Among 11 oxygen interstitials, I looked for one with a defect formation energy of 1.7 eV, within 0.2 eV. I calculated the defect formation energy with r2SCAN in the unnamed code, one candidate at a time.

Earlier calculations give the maximum shift of a host atom for all candidates. I list them below.

| candidate | crystal structure | defect | max. shift of a host atom (Å) |
|---|---|---|---|
| TiB | Pnma | O interstitial, cell of 33 atoms | 0.40 |
| Ga4CdO7 | C2/c | O interstitial, cell of 25 atoms | 0.77 |
| Hf2GeSnO8 | Immm | O interstitial, cell of 37 atoms | 0.61 |
| HfTiO4 | Pmc2_1 | O interstitial, cell of 25 atoms | 0.77 |
| Pd2PtIrSi4 | Pm | O interstitial, cell of 33 atoms | 0.52 |
| TaNbCN | Pmm2 | O interstitial, cell of 33 atoms | 0.20 |
| Ti3WSi8 | Amm2 | O interstitial, cell of 37 atoms | 0.33 |
| Ga2InP3 | I-4m2 | O interstitial, cell of 31 atoms | 0.47 |
| Si4GeC | P3m1 | O interstitial, cell of 25 atoms | 0.43 |
| MnCO3 | R-3c | O interstitial, cell of 41 atoms | 0.74 |
| SiGeSn2 | P3m1 | O interstitial, cell of 33 atoms | 0.56 |

I chose candidates using a trend from earlier results for oxygen interstitials. Within this group, a larger maximum shift of a host atom is mostly accompanied by a higher defect formation energy.

I started with the O interstitial in MnCO3, whose defect formation energy came out as 2.6 eV. To bring the value down, I turned to a crystal with a smaller maximum shift of a host atom. That was the O interstitial in Hf2GeSnO8, at 0.61 Å, which gave 1.6 eV. This crystal is the one I was looking for, so the search ends here.